The aim is to find the biaxial strain in the (110) plane that brings the density of states near the Fermi level of Fe2Co3Ni3 (P4mm) to 0.92 states/eV per atom, within 0.01 states/eV per atom. We answer this with PBEsol in SIESTA. The available settings are limited to 0, +1.5, +3 and +4.5 %.

The search begins at 0 %, which gives 0.79 states/eV per atom. Since the first run starts from the edge of the range and gives too low a value, the search can only move one way. The run with +1.5 % follows and gives 0.82 states/eV per atom. We extend the step to +4.5 %, since the last change is in the right direction but insufficient. The result is 0.92 states/eV per atom. The result meets the target of 0.92 states/eV per atom within the tolerance, so the search stops after three runs.

The table below lists all runs described above in the order in which we performed them.

```
strain (%),DOS within 0.2 eV of the Fermi level (states/eV per atom)
0,0.79
1.5,0.82
4.5,0.92
```